### Searching among crystals that contain vanadium for a target minimum direct gap

Among 10 crystals that contain vanadium, we look for a minimum direct gap of 0.253 eV, allowing a tolerance of 0.060 eV. The minimum direct gap is computed with PBE in Quantum ESPRESSO, one candidate at a time.

As a starting point, the table below gives the mean nearest-neighbour distance of each candidate, taken from earlier calculations.

\begin{tabular}{lrr}
\hline
candidate & structure & mean nearest-neighbour distance (Å) \\
\hline
NbVO5 & Cm & 1.77 \\
VBi2AsO8 & I-4 & 1.86 \\
Cs4VInP4 & I222 & 2.79 \\
VCoSi & half-Heusler & 2.35 \\
VAlC2 & R3m & 1.90 \\
VFeSb & half-Heusler & 2.51 \\
LuYV2O8 & I-4m2 & 1.81 \\
Ca2ScVO6 & I4/m & 2.02 \\
Sr2VGaO6 & Fm-3m & 2.07 \\
TaNbV2O10 & Amm2 & 1.78 \\
\hline
\end{tabular}

In crystals that contain vanadium, as earlier results show, those with a larger mean nearest-neighbour distance mostly have a smaller minimum direct gap. The search is directed accordingly. The first candidate is Sr2VGaO6, with a minimum direct gap of 1.562 eV. The result lies above the target. Moving to a larger mean nearest-neighbour distance, we calculate Cs4VInP4 (mean nearest-neighbour distance 2.79 Å) and find 0.258 eV. Cs4VInP4 meets the target with 0.258 eV, after two runs.